## Crystals of space group P3m1: selection by bulk modulus

Among 14 crystals of space group P3m1, one is sought whose bulk modulus equals 154 GPa within 6 GPa. Each candidate is calculated in turn with MACE-MPA-0 in MACE. Earlier calculations give the volume per atom of each candidate, as listed in the following table.

```
candidate,volume per atom (Å³)
Zn2HgO3,14.177
Al7Co2Ni2Cu4,14.104
Hf2SnPb3O9,14.540
Al2Ga6As7P,23.290
Hg4TeSe2S,31.543
Zn2CdHgS4,23.333
NiCuIr,12.678
MgMnCdO3,14.459
CoNi2Pd,12.249
ScZrAl,20.713
LaGdSO2,18.638
Mg4Si3SnN8,11.959
SiGe,21.741
TaSi5C6,11.195
```

The choice is guided by earlier results for crystals of space group P3m1, in which a larger volume per atom was mostly accompanied by a lower bulk modulus. The first candidate is SiGe, whose bulk modulus comes out as 79 GPa. Because the last result is too low, the search moves to a crystal with a smaller volume per atom, namely Al7Co2Ni2Cu4 (14.104 Å³). The result is 121 GPa. The result lies below the target, so the search turns to Mg4Si3SnN8, whose volume per atom of 11.959 Å³ is smaller. Its calculated value is 129 GPa. The value falls short of the target. The next choice is TaSi5C6, which has a smaller volume per atom of 11.195 Å³, and the calculation gives 205 GPa. The search ended without a match. Judging from the results so far and the rule that guided the search, the sought crystal should have a volume per atom between 11.195 Å³ and 11.959 Å³, but none of the untried candidates falls in that range. The closest result, 129 GPa, belonged to Mg4Si3SnN8.